## Which thickness of a film with (10-10) faces gives MgSe (wurtzite) the band gap we want

So for MgSe (wurtzite), we're looking for the thickness of a film with (10-10) faces where the band gap comes out at 3.715 eV, within 0.030 eV. The runs are HSE06@PBE, done in GPAW 26.7.0. We didn't relax the structures in this step. They'd been relaxed with PBEsol before. Runs are possible at 3.7, 7.3, 11 and 14.6 Å. That's the full list.

We start at 3.7 Å. That gives 4.060 eV.

The first run used the extreme setting. Its value came out too high. That leaves one direction. We try 7.3 Å and get 3.698 eV. This one is within the tolerance. So we are finished. It took two runs.